Suppose we need the lattice parameter c of ScAlN2 (P3m1) to be 5.12 Å, within 0.01 Å. We find the pressure that achieves this by calculating with PBE in VASP at one setting after another. Runs were not possible at arbitrary settings. We could use 0, 3, 6 and 9 GPa and no others.

The first run, at 0 GPa, gives 5.21 Å. The result so far is too high. Since pressure usually shortens the lattice parameters, the next setting should lie on the side that corrects this, so we ran 6 GPa, which gave 5.11 Å.

That is close enough to the target of 5.12 Å, and no further runs were needed. In total the search took two runs. If we interpolate between the runs, the setting for exactly 5.12 Å comes out at about 5.40 GPa.